**Finding the share of Te replaced by Se that gives CdCu2SiTe4 (Aem2) the wanted lattice parameter c**

The question here is what share of Te replaced by Se brings the lattice parameter c of CdCu2SiTe4 (Aem2) to 11.26 Å, to within 0.01 Å. Calculations with PET-MAD-S 1.6 in UPET answer it. Calculations were possible at 0, 12.5, 62.5, 87.5 and 100 %, and at no other settings.

At 62.5 % the result is 11.53 Å. The value is above the target, but one run says nothing about the slope. A second run at 87.5 % gives 11.26 Å. This one is inside the tolerance, and the search ends with two runs.